Which of 13 point defects in crystals that contain silicon has a substitution energy of 1.035 eV, within 0.200 eV? The substitution energy is calculated with SG4 in VASP 6.6.1, one candidate at a time. The change in volume per atom of the candidates, from earlier calculations, is as follows.

| candidate | crystal structure | defect | change in volume (%) |
|---|---|---|---|
| Sc2Si2O7 | C2/m | Lu-doped, cell of 33 atoms | 1.307 |
| SrSiO3 | cubic perovskite | Bi-doped, cell of 40 atoms | 16.482 |
| ZrSiO4 | I4_1/amd | Ge-doped, cell of 36 atoms | 1.279 |
| CdCu2SiS4 | Pmn2_1 | Ge-doped, cell of 32 atoms | 0.833 |
| Si7Ge | R-3m | Mg-doped, cell of 32 atoms | 2.014 |
| SiC | P6_3mc | Au-doped, cell of 32 atoms | 2.363 |
| ZrNi2Si2 | I4/mmm | Ti-doped, cell of 25 atoms | -1.063 |
| NiSi | P2_13 | Sn-doped, cell of 32 atoms | 2.804 |
| WSi2 | I4/mmm | Ce-doped, cell of 27 atoms | 4.664 |
| ZnCuAgSiTe4 | I-4 | Ge-doped, cell of 32 atoms | 0.625 |
| FeSi | CsCl type | Ga-doped, cell of 32 atoms | 0.524 |
| MgCu2SiSe4 | Pmn2_1 | S-doped, cell of 32 atoms | -1.135 |
| Nb3Si | Pm-3n | Hf-doped, cell of 32 atoms | 0.668 |

Among point defects in crystals that contain silicon, a larger change in volume per atom mostly goes with a higher substitution energy, according to earlier results. We use this to choose the next candidate.

The first candidate is Bi-doped SrSiO3, with a substitution energy of 6.877 eV.

The result is above the target. We therefore turn to a crystal with a smaller change in volume per atom, namely Ce-doped WSi2 (4.664 %), and obtain 3.716 eV.

Too high. A smaller change in volume per atom should help, so the next candidate is S-doped MgCu2SiSe4, with a change in volume per atom of -1.135 %. It gives -0.363 eV.

A linear estimate based on the last two results points to a change in volume per atom of about 0.852 %. We take Ge-doped CdCu2SiS4, whose change in volume per atom of 0.833 % is closest among those left, and get 0.902 eV.

This crystal meets the target of 1.035 eV within the tolerance, so it is the one we wanted.